Which of 14 crystals of space group P3m1 has a minimum optical phonon frequency of 46 cm⁻¹, to within 2 cm⁻¹? The minimum optical phonon frequency is calculated with r2SCAN in the unnamed plane-wave code, one candidate at a time. Earlier calculations give the volume per atom of each candidate, as listed below.

\begin{tabular}{lr}
\hline
candidate & volume per atom (Å³) \\
\hline
Ge11Pb & 24.21 \\
ScAl2N3 & 11.69 \\
Mg2Cd2TeSe3 & 29.28 \\
Ga3P2N & 17.20 \\
Al6Sb2AsP3 & 23.70 \\
AgGaS2 & 18.88 \\
Hg4Te2SeS & 31.57 \\
InAgAuPd & 20.55 \\
Al2Ga4As3P3 & 21.55 \\
Zn3HgSeS3 & 21.85 \\
GaIn2As2N & 22.19 \\
Al5GaP6 & 20.51 \\
Zn3CdS4 & 20.93 \\
Ge11Sn & 23.82 \\
\hline
\end{tabular}

For crystals of space group P3m1, earlier results link a larger volume per atom with a lower minimum optical phonon frequency in most cases. That trend steers the choice of candidate.

Starting with Ge11Sn, the result is 37 cm⁻¹.

Too low. The next candidate should have a smaller volume per atom, so Zn3HgSeS3 (21.85 Å³) is tried. It gives 28 cm⁻¹.

For Zn3HgSeS3, the result moved away from the target rather than towards it. Volume per atom is therefore not the whole story. The search continues. Since the value is too low, AgGaS2 is chosen for its smaller volume per atom of 18.88 Å³. Its result is 47 cm⁻¹.

This is the crystal in question, and the search ends.